Selecting from iron vacancies by defect formation energy

Find which of 10 iron vacancies has a defect formation energy within 0.100 eV of 0.955 eV. Each candidate is calculated in turn, using PBEsol in VASP 6.6.1.

We begin with the outward shift of the neighbours of each candidate, known from earlier calculations.

| candidate | crystal structure | defect | mean outward shift of neighbours (Å) |
|---|---|---|---|
| KFeSe2 | C2/c | Fe vacancy, cell of 31 atoms | -0.169 |
| MnFeNi | P3m1 | Fe vacancy, cell of 26 atoms | -0.007 |
| TiFe | CsCl type | Fe vacancy, cell of 31 atoms | -0.058 |
| CaFe2As2 | I4/mmm | Fe vacancy, cell of 24 atoms | -0.159 |
| LiFeAs | P4/nmm | Fe vacancy, cell of 23 atoms | -0.092 |
| BaAl9Fe2 | P6/mmm | Fe vacancy, cell of 23 atoms | 0.006 |
| Fe3Ge | Cu3Au type | Fe vacancy, cell of 31 atoms | -0.034 |
| NbFeO4 | P2/c | Fe vacancy, cell of 23 atoms | 0.194 |
| Fe3CoB4 | Amm2 | Fe vacancy (site 1 of 2), cell of 23 atoms | -0.030 |
| AlFeBi2O6 | R3 | Fe vacancy, cell of 39 atoms | 0.134 |

Among iron vacancies, a larger outward shift of the neighbours has mostly gone with a higher defect formation energy in earlier results, and we use this to choose.

Candidate 1 is the Fe vacancy in Fe3Ge, with a defect formation energy of 1.095 eV. Too high. We therefore take the Fe vacancy in TiFe, whose outward shift of the neighbours is smaller (-0.058 Å), and obtain 0.919 eV. This crystal therefore meets the requirement, which ends the search.